## Solution: choosing the biaxial strain in the (0001) plane that gives AlN (wurtzite) its wanted density

For AlN (wurtzite), find the biaxial strain in the (0001) plane at which the density comes to 3.31 g/cm³ within 0.01 g/cm³. Each run is a calculation with SevenNet-l3i5 in SevenNet 0.13.0. The setting must be one of -2.4, -1.6, -0.8 and 0 %, as no other runs are possible.

At -0.8 %, the first run gives 3.24 g/cm³.
Next step: -2.4 %, chosen because the value is too low and stretching a crystal usually lowers its density. This run gives 3.32 g/cm³.
Here the result meets the target of 3.31 g/cm³ within the tolerance, and the search is finished.
Exactly 3.31 g/cm³ would lie near -2.200 %, interpolated between the runs.